## InS (single layer): reaching a target film height by varying the share of In replaced by Ga

The question here is at which share of In replaced by Ga the film height of InS (single layer) reaches 4.919 Å, within 0.030 Å. Calculations with PBEsol in GPAW 26.7.0 answer it. Since the calculations can only be done at 0, 33.3, 50, 83.3 and 100 %, the question really comes down to which of these settings gets closest.

A first run at 0 % gives 5.155 Å.

Starting at an extreme setting has a useful consequence here: the value was too high, so every remaining candidate lies on the same side. The next run used 50 % and returned 4.918 Å.

That is within the tolerance, so the search stops here.

By interpolation between the runs, the setting for exactly 4.919 Å is about 49.8 %.